# Electron affinity among single layers that contain bromine

We calculate the electron affinity of 11 single layers that contain bromine one after the other with PBEsol in SIESTA 5.4.2, until a value lies within 0.10 eV of 4.35 eV.

The table below lists the mean nearest-neighbour distance of every candidate, taken from earlier calculations.

```
candidate    mean nearest-neighbour distance (Å)
ZrBrN                                     2.3414
Re3Te2Se2Br                               2.5800
NbS2Br2                                   2.3989
Zn2Br3Cl                                  2.5589
SnBrN                                     2.3569
MgBr2                                     2.6881
Cd2Br3Cl                                  2.7237
Mg2Br3Cl                                  2.6181
TiBrN                                     2.1976
MnBr2                                     2.6623
SnPbI2Br2                                 3.0736
```

Within single layers that contain bromine, earlier results link a larger mean nearest-neighbour distance to a smaller electron affinity in most cases. Candidates are chosen with this in mind. First, Re3Te2Se2Br is calculated. Its electron affinity is 5.03 eV. To bring the value down, Cd2Br3Cl is chosen for its larger mean nearest-neighbour distance of 2.7237 Å. It yields 3.63 eV. Joining the last two results by a straight line gives a mean nearest-neighbour distance of roughly 2.6498 Å. Among those left, MnBr2 is nearest at 2.6623 Å. It yields 4.30 eV. With this result the crystal in question is found, after three runs.